Among 13 crystals of space group Amm2, I looked for one with a formation energy of -2.6004 eV/atom (within 0.1000 eV/atom), calculating the candidates one after another with r2SCAN in the unnamed code. The candidates and their mean nearest-neighbour distances, as obtained in earlier calculations, are as follows:

| candidate | mean nearest-neighbour distance (Å) |
|---|---|
| Ta2NbCN2 | 2.0993 |
| La2Pd4As3P | 2.6042 |
| K2TiWO6 | 1.9818 |
| IrWO5 | 1.8858 |
| LiMg14Hf | 3.0918 |
| TaWSi2Ge2 | 2.6689 |
| ZrVW2N2 | 2.0199 |
| CaTi2PbSeO5 | 2.0241 |
| HfNb3CN3 | 2.1916 |
| ZrNbW2N2 | 2.0727 |
| Cu2AuSn | 2.6719 |
| MgZnCd2Se4 | 2.5352 |
| MgZr2In2CdNi4 | 2.5891 |

Earlier results for crystals of space group Amm2 show that those with a larger mean nearest-neighbour distance mostly have a higher formation energy, which helps guide the choice of the next candidate.

The first candidate is La2Pd4As3P, and its formation energy comes out at -1.0248 eV/atom.

Being too high, this calls for a candidate with a mean nearest-neighbour distance that is smaller. K2TiWO6, at 1.9818 Å, gives -2.5962 eV/atom.

That matches the target of -2.6004 eV/atom, and the search ends after two runs.